The question here is at which biaxial strain in the (010) plane the density of Ti3NbO8 (P2/m) comes within 0.01 g/cm³ of 4.58 g/cm³. I answered it with PBE calculations in VASP 6.6.1. I can only run the calculation at the following settings: -1, 0, +1 and +2 %.

A first calculation at −1 % gives 4.63 g/cm³. So far the value is too high. Since stretching a crystal usually lowers its density, I moved to 0 %, which gives 4.58 g/cm³. This is within the tolerance, so I ended the search here.